## Progress on matching a set band gap among crystals that contain zinc

Our aim was to identify, among 13 crystals that contain zinc, a crystal with a band gap of 1.00 eV to within 0.05 eV. Each candidate's band gap was calculated in turn with PBE+U in GPAW. The geometries entering these calculations come from an earlier relaxation with PBE. We started from the known mean atomic mass of all candidates, given in the table below.

| candidate | mean atomic mass (u) |
|---|---|
| ZnO (wurtzite) | 40.69 |
| ZnCoO2 (R-3m) | 39.08 |
| TiMnZn2O6 (P4/mmm) | 32.96 |
| La2ZnNiSe6 (R-3) | 87.57 |
| ZnCdO2 (P-6m2) | 52.45 |
| MnZnSO (P3m1) | 42.09 |
| ZnCuPb2O6 (R3) | 63.93 |
| CaZnFe4O8 (R3m) | 32.63 |
| La2ZnNiO6 (R-3) | 49.79 |
| MgZnO2 (P-6m2) | 30.42 |
| ZnCuSn2O6 (R3) | 46.23 |
| Zn2As2O7 (C2/m) | 35.69 |
| ZnCd3O4 (Pm-3m) | 58.33 |

Within crystals that contain zinc, earlier results show the mean atomic mass and the band gap moving in opposite directions for the most part, with a higher mean atomic mass mostly meaning a smaller band gap, and this informed the order of the search. Our starting point was ZnCuPb2O6, for which the calculation gave 0.00 eV. As that fell short of the target, ZnCoO2 followed, a crystal with a lower mean atomic mass (39.08 u), and it gave 1.03 eV. The search therefore stopped with this crystal as the one being looked for.